One at a time, 11 crystals that contain platinum are calculated with r2SCAN in GPAW until one shows a degree of spin polarisation near the Fermi level of 67.48 %, within 2.00 %. Earlier calculations provide the volume per atom for every candidate, as collected in the following table.

| candidate | volume per atom (Å³) |
|---|---|
| NbCo2Pt (Heusler) | 13.95 |
| Mn2Pd5Pt (P4/mmm) | 15.01 |
| CoNiPt2 (P3m1) | 13.45 |
| NiPt2 (fluorite) | 15.70 |
| Mn2CoPt (P4/mmm) | 13.44 |
| CoNi2Pt3Si3 (I-4m2) | 14.49 |
| MnPtBi (P4_2/mmc) | 22.30 |
| MnFePt6 (P4/mmm) | 14.95 |
| Co3Pt (Cu3Au type) | 12.24 |
| FeNiPt2 (P3m1) | 13.69 |
| MnPtAs (P4_2/mmc) | 18.34 |

Among crystals that contain platinum, a larger volume per atom has mostly gone with a lower degree of spin polarisation near the Fermi level in earlier results, and this guides the search. First comes Co3Pt, with a degree of spin polarisation near the Fermi level of 73.76 %. Too high a result calls for a larger volume per atom, and Mn2CoPt, with 13.44 Å³, gives 68.54 %. The crystal thus meets the target within the tolerance, and the search ended.